Question: which of 15 crystals of space group P4/mmm reaches a formation energy of -1.799 eV/atom, within 0.100 eV/atom? Candidates are taken one by one and calculated with PBEsol in VASP 6.6.1. Below, the candidates are listed with their known mean atomic masses.

```
candidate   mean atomic mass (u)
Li5TiAs2N                  27.38
Lu2Ga8Co                   87.88
VTeF2                      54.13
NaCaO2                     23.77
Zr2NiAg                    87.25
Al2CuRh                    55.10
W3MoSe12                   99.70
Ba2Nb3PbO9                 60.30
EuTiSO2                    52.78
NaTlPb2I6                 140.32
Co3Ir                      92.25
CsNaPb2I6                 133.17
ZrSiGe2O6                  36.06
Nb2CrFe                    73.41
Mn2CdSi                    62.59
```

To choose among the candidates, we use what earlier results show for crystals of space group P4/mmm: a higher mean atomic mass mostly comes with a higher formation energy. First calculated: EuTiSO2, giving -2.599 eV/atom. That is below the target, so the next candidate has a higher mean atomic mass: Zr2NiAg, at 87.25 u. It gives -0.199 eV/atom. From the last two results, a straight line meets the target at a mean atomic mass of roughly 64.27 u. Among those left, Mn2CdSi is nearest with 62.59 u, and its result is -0.039 eV/atom. Mn2CdSi does not follow the rule of thumb: its result is further from the target. Other factors besides mean atomic mass play a part, so we go on. Since the value lies above the target, we take VTeF2, whose mean atomic mass is lower at 54.13 u. Its result is -1.774 eV/atom. Since this lies within the tolerance, the search ends with this crystal.